# Tuning the share of Na replaced by Ag to reach a chosen band gap in Na3CuI4 (P-43m)

Here is the question. At which share of Na replaced by Ag does the band gap of Na3CuI4 (P-43m) reach 2.406 eV, within 0.080 eV? We answer it with r2SCAN calculations in the unnamed plane-wave code. The catch is that runs exist for 0, 33.3, 66.7 and 100 % and for nothing in between.

The first run is at 66.7 %. It gives 1.836 eV. The value is below the target. We do not yet know the direction, so the next run is at 100 %. That gives 1.547 eV. Use the last two points for a linear estimate. That gives about 1 %. The available setting nearest to it is 0 %, with 2.598 eV. Draw a straight line through the last two runs. It hits the target at about 18 %. The nearest setting we can use is 33.3 %, and it gives 2.207 eV. The search ends without a match. The results for 0 % and 33.3 % lie on either side of 2.406 eV. These settings are neighbours, and neither is within the tolerance. 0 % is closest, with 2.598 eV. Between them, a straight line crosses the target at about 16 %.